# Tuning the in-plane stress of Sr2HfSnO6 (I4/m) by biaxial strain in the (001) plane

Which biaxial strain in the (001) plane gives Sr2HfSnO6 (I4/m) an in-plane stress of -10.315 GPa within 0.900 GPa? Calculations with PBEsol in VASP 6.6.1 answer this. The accessible settings are limited to -3, -1.5, +1.5 and +3 %.

At +3 %, the first calculation yields 8.021 GPa. The current value is too high. It is known that more stretching needs more tensile stress. Accordingly, -1.5 % comes next and yields -4.657 GPa. A straight line through the last two runs reaches the target at about -3.5 %. The nearest available setting is -3 %, which gives -9.793 GPa. This is within the tolerance, so the search ends after three runs.